# Films that contain boron: selection by electron affinity

To identify which of 16 films that contain boron had an electron affinity of 4.611 eV within 0.060 eV, the candidates were calculated individually with PBEsol in VASP.

The table below gives the band gap of every candidate, as known from previous calculations.

| candidate | crystal structure | film | band gap (eV) |
|---|---|---|---|
| GaInBP3(11-20) | P3m1 | 3.7 Å | 1.613 |
| LaBO3(010) | Pnma | 5.1 Å | 3.628 |
| BC2N(110) | P222_1 | 7.7 Å | 0.635 |
| BP(10-10) | wurtzite | 11.0 Å | 0.451 |
| B4PN3(010) | Cm | 5.2 Å | 1.335 |
| Al2B3As5(11-20) | R3m | 7.2 Å | 0.549 |
| InBSbP(11-20) | P3m1 | 7.8 Å | 0.757 |
| Al2B2SbAs3(010) | Cm | 3.7 Å | 1.252 |
| BSi2As(110) | I-42d | 3.6 Å | 0.216 |
| AlBSb2(11-20) | R3m | 8.0 Å | 0.337 |
| AlB3P2N2(010) | Cm | 6.1 Å | 0.816 |
| Al4BSb5(100) | Imm2 | 8.4 Å | 0.445 |
| Al5B2N7(110) | – | 11 Å, B at the surface | 1.203 |
| Al2B2PN3(010) | Cm | 5.4 Å | 1.839 |
| Al2InBP4(11-20) | P3m1 | 7.5 Å | 1.301 |
| B2SbAs(11-20) | R3m | 8.9 Å | 0.202 |

The choice of candidates was guided by earlier results for films that contain boron, in which the electron affinity was mostly smaller where the band gap was larger. The first calculation, for InBSbP(11-20), yielded 3.997 eV. As the value fell short of the target, the next candidate was B2SbAs(11-20), whose band gap was smaller at 0.202 eV. The result was 4.697 eV. A straight line through the last two results put the target at a band gap of about 0.270 eV. Of the candidates left, BSi2As(110) came nearest, at 0.216 eV, and it gave 4.612 eV. The crystal that met the target was BSi2As(110), with 4.612 eV, found after three runs.